# Finding the share of Te replaced by Se at which MgZnCd2Te4 (I-4) reaches a target Poisson's ratio

To answer at which share of Te replaced by Se the Poisson's ratio of MgZnCd2Te4 (I-4) reaches 0.3430 within 0.0006, runs with PBEsol in the unnamed plane-wave code are carried out. Within this work, runs are possible at 0, 25, 50, 75 and 100 % and at no other settings.

With 0 % as the first setting, the result is 0.3381. Because the opening run already used the outermost setting and came out too low, the search could move in one direction only. The next run used 50 %, with the result 0.3444. Since the results at 0 % and 50 % bracket the target, 25 % is tried next and gives 0.3412. The search ends without a match. Between 25 % and 50 %, which are neighbours among the available settings, the result passes the target of 0.3430, yet both values stay outside the tolerance. Of the two, 50 % comes closest, at 0.3444, and linear interpolation places the target near 39 %.

All of the runs described so far are summarised below, in the sequence in which they were performed.

```
share replaced (%),Poisson's ratio
0,0.3381
50,0.3444
25,0.3412
```